### A screen of crystals that contain titanium by elastic constant C44

The question is which of 13 crystals that contain titanium has an elastic constant C44 of 116 GPa, within 4 GPa. The elastic constant C44 is calculated with SevenNet-0 in SevenNet 0.13.0, one candidate at a time. Values of the volume per atom, known from earlier calculations, are given for each candidate in the table below.

```
candidate    structure  volume per atom (Å³)
HfTiAsC         P4/mmm                 15.50
BaSrTiNbO6       F-43m                 13.37
Ti2MnSnO6           R3                 12.19
Ti3CN2           P-3m1                  9.80
YTiAl2O6         P-3m1                 11.01
Ti3Co3Si2Ge      P-62m                 13.31
Ti4Ru2CN         P-3m1                 12.86
Ti2TaSi2        P4/mbm                 15.37
HfTiN2          P4/mmm                 10.74
TiNbAl2          I-4m2                 16.74
KSrTi2O6        P4/mmm                 12.34
TiCrC2            R-3m                  9.16
TiAl2CoNi2        P3m1                 12.24
```

The choice is guided by earlier results for crystals that contain titanium: in these, a larger volume per atom mostly comes with a lower elastic constant C44.

First, Ti3CN2 is calculated, giving an elastic constant C44 of 187 GPa.

The value is too high, which points to a larger volume per atom. The next candidate, Ti4Ru2CN at 12.86 Å³, gives 56 GPa.

The last two results, taken along a straight line, suggest a volume per atom of roughly 11.46 Å³. Among the candidates left, YTiAl2O6 with 11.01 Å³ is the closest match and gives 117 GPa.

This is the crystal sought, and the search ends.